The task is to find, among 9 crystals of space group R3c, one with a band gap of 4.708 eV within 0.100 eV. Candidates are calculated one after another using rSCAN in GPAW. The crystal structures had been relaxed with r2SCAN before these calculations were carried out.

The mean atomic mass needs no calculation, as it is known for all candidates. It is shown in the table below.

```
candidate  mean atomic mass (u)
ScAlO3                    23.99
Ag3PS3                    64.39
AlGaO3                    28.94
Ag3AsSe3                  90.78
Ag3AsO3                   63.79
ScGaO3                    32.54
AlBiO3                    56.79
Ag3AsS3                   70.67
AlInO3                    37.96
```

Previous work on crystals of space group R3c shows that a higher mean atomic mass mostly comes with a smaller band gap, which gives us a sensible order in which to try the candidates. The search begins with Ag3AsSe3, for which the result is 0.976 eV. The value lies below the target, and the next choice is therefore AlInO3, with a lower mean atomic mass of 37.96 u. Its result is 3.080 eV. This is too low, so the next candidate should have a lower mean atomic mass: AlGaO3, with 28.94 u. It gives 4.721 eV. That is within the tolerance, so the search ends here after three runs.